For CoSi2 (fluorite), the pressure is sought at which the lattice parameter a equals 5.2716 Å to within 0.0100 Å. Each run uses PBE in CP2K. The available settings are limited to 0, 3, 6 and 12 GPa.

The search begins at 0 GPa, with a result of 5.3545 Å. It is known that pressure usually shortens the lattice parameters. With the value so far too high, the search moves to 6 GPa, which yields 5.2999 Å. The last two runs, joined by a straight line, point to about 9.1 GPa. At 12 GPa, the nearest available setting, the result is 5.2521 Å. None of the available settings gives a result within the tolerance. The target 5.2716 Å lies between the results of the neighbours 6 GPa and 12 GPa. The closer one is 12 GPa, at 5.2521 Å. A linear estimate places the target at about 9.6 GPa.